Finding the biaxial strain in the (110) plane at which Zr2HfTiO8 (I-42m) reaches a given density

At which biaxial strain in the (110) plane does the density of Zr2HfTiO8 (I-42m) come to 6.554 g/cm³, to within 0.007 g/cm³? We answer this question with MACE-MPA-0 calculations in MACE. Only the settings -3, -2, -1 and 0 % may be used for runs. Intermediate values are not accessible.

At -3 %, the initial run gives 6.663 g/cm³. As the value found so far is too high and stretching a crystal usually lowers its density, the search continues with -2 %. The result at this setting is 6.603 g/cm³. Drawing a straight line through the two most recent points, we expect the target at roughly -1.2 %. The closest setting we can use is -1 %. It gives 6.554 g/cm³. The result therefore meets the target within the tolerance. In total, three runs were needed.